## Target density for Pd3Sn (Cu3Au type): search over biaxial strain in the (111) plane

For Pd3Sn (Cu3Au type), the biaxial strain in the (111) plane giving a density of 11.507 g/cm³ within 0.040 g/cm³ is located by calculations with r2SCAN in VASP 6.6.1. Calculations are available only at the following settings: -3, -1.5, 0, +1.5 and +3 %.

A first calculation at +1.5 % gives 11.109 g/cm³.

It is known that stretching a crystal usually lowers its density. As the value was too low, the search moved to -1.5 %, and the result was 11.492 g/cm³. This lies within the tolerance of the target value, and the search ends here.